For Al4Ni3 (C2/m), the strain along [100] under uniaxial stress that gives a volume per atom of 13.980 Å³ within 0.005 Å³ is determined with PBEsol, using VASP. Runs are possible only at the following settings: -2.4, -1.6, -0.8 and 0 %.

A value of 14.008 Å³ results from the initial run at 0 %. Because stretching a crystal usually gives it more volume, and the value so far is too high, the search was moved to -1.6 %. A value of 13.947 Å³ was found. By linear estimate, the target should be reached at about -0.73 %. The next run is therefore made at -0.8 %, which gives 13.983 Å³. The result is close enough to 13.980 Å³, so the search is ended. In total, three runs were made.